Which of 10 crystals that contain zinc has a longitudinal speed of sound of 3.25 km/s, within 0.10 km/s? The candidates were calculated one at a time with PET-OMat-S in UPET to answer this. The following table gathers the mean nearest-neighbour distance of the candidates, taken from earlier calculations.

| candidate | mean nearest-neighbour distance (Å) |
|---|---|
| ZnBeS2 (P6_3mc) | 2.1763 |
| ZnO (P4_2/mnm) | 1.9712 |
| Zn2Hg2SeS3 (P3m1) | 2.4448 |
| Zn2CdHgTe4 (I-4) | 2.7308 |
| Zn2BeSeS2 (P3m1) | 2.2886 |
| ZnHg3Se3S (R3m) | 2.5211 |
| ZnCuAgSnSe4 (P1) | 2.4954 |
| K6ZnTe4 (P6_3mc) | 3.1808 |
| Zn2TeSe (R-3m) | 2.7540 |
| MgZnCd4Te6 (Cm) | 2.7758 |

Earlier results for crystals that contain zinc show that those with a larger mean nearest-neighbour distance mostly have a lower longitudinal speed of sound, and this guided the choice of candidates. The first candidate is ZnBeS2, whose longitudinal speed of sound comes out as 6.43 km/s. To bring the value down, the search moves to a larger mean nearest-neighbour distance and takes K6ZnTe4 (3.1808 Å), which gives 2.85 km/s. As the result falls short of the target, Zn2TeSe, with a smaller mean nearest-neighbour distance of 2.7540 Å, is calculated next and gives 4.05 km/s. The value is too high, which points to a crystal with a larger mean nearest-neighbour distance, and MgZnCd4Te6, whose mean nearest-neighbour distance is 2.7758 Å, yields 3.24 km/s. This crystal meets the target within the tolerance and ends the search.